A search of crystals of space group P-6m2 that contain sulfur for a prescribed density of states at the Fermi level

Among 10 crystals of space group P-6m2 that contain sulfur, one is sought whose density of states at the Fermi level equals 0.519 states/eV per atom to within 0.040 states/eV per atom. Candidates are calculated in turn with PBE+D3(BJ), using VASP. The mean nearest-neighbour distance of each candidate, known from earlier calculations, is listed in the table below.

```
candidate  mean nearest-neighbour distance (Å)
ReMoSe2S2                                 2.47
ReTeS                                     2.55
NbMoSe2S2                                 2.49
WSnSe2S2                                  2.61
TaTeS                                     2.64
NbWSe2S2                                  2.50
PtTeS                                     2.59
TiMoS4                                    2.41
NbTeS                                     2.64
TaMoSe2S2                                 2.50
```

The choice follows a trend seen in earlier results for crystals of space group P-6m2 that contain sulfur, in which a larger mean nearest-neighbour distance mostly goes with a higher density of states at the Fermi level. The first calculation concerns PtTeS, and the result is 0.588 states/eV per atom. As the result exceeds the target, the next candidate should have a smaller mean nearest-neighbour distance. NbWSe2S2, with 2.50 Å, gives 0.507 states/eV per atom. Since this result is within the tolerance, the crystal in question is the one looked for.